At which pressure does the Fermi velocity of Ti (fcc) come to 3.80 ×10⁵ m/s, within 0.03 ×10⁵ m/s? We answer this with LDA calculations in Elk 10.4.9. A relaxation with PBEsol precedes these calculations and fixes the structures. Runs are available at 0, 4, 8 and 12 GPa and at no other setting.

A first calculation at 0 GPa gives 3.59 ×10⁵ m/s. Because the first run sits at an extreme setting and falls short of the target, every remaining candidate lies on one side of it. The next run uses 8 GPa and yields 3.89 ×10⁵ m/s. Drawing a straight line through the last two results places the target near 5.6 GPa. We take 4 GPa, the nearest setting we can use, and obtain 3.74 ×10⁵ m/s. No available setting meets the tolerance. The neighbouring settings 4 GPa and 8 GPa bracket the target of 3.80 ×10⁵ m/s, yet both miss it. Of the two, 4 GPa comes closest at 3.74 ×10⁵ m/s. Linear interpolation places the target at about 5.6 GPa.

We collect all runs in the following table, in the order in which they are made.

| pressure (GPa) | mean Fermi velocity (×10⁵ m/s) |
|---|---|
| 0 | 3.59 |
| 8 | 3.89 |
| 4 | 3.74 |